The question addressed was at which share of Se replaced by Bi the film height of WSeS (sheet) attains 3.750 Å, within 0.002 Å. It was answered by PBEsol calculations performed with GPAW 26.7.0. Runs are available at 0, 8.33, 14.29 and 25 % only.

The first run, at 8.33 %, gave 3.744 Å. The first value lies below the target. To establish which way to proceed, a second run was carried out at 25 %. The result was 3.754 Å. A straight line through the last two runs reaches the target at about 18.3 %. The nearest available setting, 14.29 %, was used next and gave 3.750 Å. The tolerance is met, and the search is concluded with three runs in total.